Here the question is which of 10 crystals of three elements reaches a volume per atom of 13.81 Å³ within 0.40 Å³, answered by calculating one candidate at a time with LDA in GPAW. Each candidate's mean atomic mass, known before the search, is shown below.

```
candidate         structure  mean atomic mass (u)
BiSbO4                 Cmcm                  65.8
Nb2MoN3               P-6m2                  54.0
Al6AsN5                P31m                  25.6
HfTiC2               P4/mmm                  62.6
CsCdF3     cubic perovskite                  60.5
TaSi3Ge4              P-43m                  69.5
Zr2TiN3              I4/mmm                  45.4
Pt3SnS4                Pmmm                 104.0
NbPt2Si3             Pmc2_1                  94.6
Si3Ge3N8                 R3                  29.6
```

Since, for crystals of three elements, a higher mean atomic mass has mostly been found together with a larger volume per atom, this trend served as a guide for the choice.

First in line is HfTiC2, yielding 10.95 Å³. Since the value is below the target, the next choice is TaSi3Ge4, whose mean atomic mass is higher at 69.5 u. The result is 22.04 Å³. Joining the last two results by a straight line gives an estimated mean atomic mass of about 64.4 u, and BiSbO4, with 65.8 u, is the closest candidate left. Its result is 13.15 Å³. No crystal meeting the criterion was found. Taken together, the computed results and the search rule place the required mean atomic mass between 65.8 u and 69.5 u, and none of the candidates not yet computed lies in this window. The nearest value obtained was 13.15 Å³, for BiSbO4.